### Biaxial strain in the (001) plane needed for a given mean nearest-neighbour distance in ZnS (zinc blende)

Goal: find the biaxial strain in the (001) plane at which the mean nearest-neighbour distance of ZnS (zinc blende) reaches 2.351 Å, within 0.001 Å. Calculations with PBE in CP2K 2026.2. We can compute at -1.5, 0, +1.5 and +3 %, and at no setting in between.

At 0 % the result is 2.360 Å. Current result: too high. Because stretching a crystal usually moves its atoms apart, -1.5 % is the setting to try next. The run gives 2.351 Å. This is within tolerance of the target, so the search ends.